I used PBE+D3 in CP2K to find which of 8 films that contain selenium reaches an ionisation energy of 5.277 eV. The tolerance was 0.030 eV, and each run covered one candidate. The geometries come from an earlier relaxation with PBEsol. That is not the method behind the values here. Earlier calculations give the band gap of each candidate. Here they are:

| candidate | crystal structure | film | band gap (eV) |
|---|---|---|---|
| Mg2Zn2Se3O(11-20) | – | 8 Å, O at the surface | 1.673 |
| MgZnSe2(11-20) | – | 8 Å, Se at the surface | 2.292 |
| InCuSe2(110) | I-42d | 6.1 Å | 0.692 |
| Hg6Te5Se(010) | Cm | 13.7 Å | 0.272 |
| Li2Ga2Se3S(010) | Cm | 9.8 Å | 1.050 |
| Cd2TeSe(11-20) | R3m | 6.7 Å | 1.518 |
| Hg2SeS(11-20) | P3m1 | 6.4 Å | 1.285 |
| Zn2Cd2TeSe3(010) | Cm | 4.2 Å | 2.462 |

Earlier results tell us something about films that contain selenium. When the band gap is larger, the ionisation energy is mostly higher too. I relied on that. I started with Hg6Te5Se(010), which gives 4.758 eV. The result is below the target. I moved to a crystal with a larger band gap, Hg2SeS(11-20) with 1.285 eV. It comes out at 5.655 eV. A straight line through the last two results puts the target at a band gap of about 0.858 eV. InCuSe2(110) comes nearest among those left, at 0.692 eV. It gives 5.085 eV. The last two results, on a straight line, reach the target at a band gap near 0.892 eV. Among the candidates left, Li2Ga2Se3S(010) is nearest with 1.050 eV. It comes out at 5.457 eV. The short answer is that the search found nothing. In total it took four runs. Based on what we computed and on the search rule, the band gap we need lies between 0.692 eV and 1.050 eV. I went through the candidates we had not tried yet. None of them has a band gap in that range. The best we got was 5.457 eV, for Li2Ga2Se3S(010).